The aim was to find the biaxial strain in the (0001) plane at which Zr2Te3Se (P3m1) attained a density of 6.32 g/cm³ within 0.01 g/cm³. Calculations were performed with LDA in CP2K. Only the settings -0.5, 0, +0.5 and +1 % were available for the calculations.

We started at 0 % and obtained 6.40 g/cm³.

The value obtained so far was too high. Since stretching a crystal usually lowers its density, the search moved to +1 %, which gave 6.32 g/cm³.

This met the target of 6.32 g/cm³ within the tolerance, completing the search after two runs.